Among 11 crystals of space group Pnma, one with a band gap of 1.06 eV (tolerance 0.20 eV) is sought. The band gap is calculated candidate by candidate using PBE+D3(BJ) in Quantum ESPRESSO. The candidates and their formation energy, taken from earlier calculations, are shown below.

```
candidate  formation energy (eV/atom)
SbSI                            -0.55
BiSeCl                          -0.72
BiSeBr                          -0.66
CuSbTe2                          0.01
BiSI                            -0.65
CuSbS2                          -0.33
Sb2S3                           -0.39
InSeBr                          -0.68
CuSbSe2                         -0.17
H3OF                            -1.36
AlHO2                           -2.35
```

Among crystals of space group Pnma, a higher formation energy has mostly gone with a smaller band gap in earlier results. The search uses this to pick the next candidate.

First, CuSbS2 is calculated: 0.65 eV. The result falls short of the target, so a crystal with a lower formation energy is needed. Sb2S3, with -0.39 eV/atom, gives 1.20 eV. That matches the target of 1.06 eV, and the search stops after two runs.